### Finding the thickness of a film with (11-20) faces that gives Zn2CdHgS4 (P3m1) a chosen electron affinity

The electron affinity of Zn2CdHgS4 (P3m1) is to reach 3.961 eV within 0.030 eV. The thickness of a film with (11-20) faces needed is found by calculations with vdW-DF-cx in SIESTA. The structures used had been relaxed with PBE. Runs are possible only at 4, 6, 8 and 10 Å.

The first run, at 4 Å, gives 3.420 eV. The first run used the extreme setting, and its value was too low, so only settings on one side remain. Next is 8 Å, giving 3.961 eV. The search is complete after two runs, as this result lies within tolerance.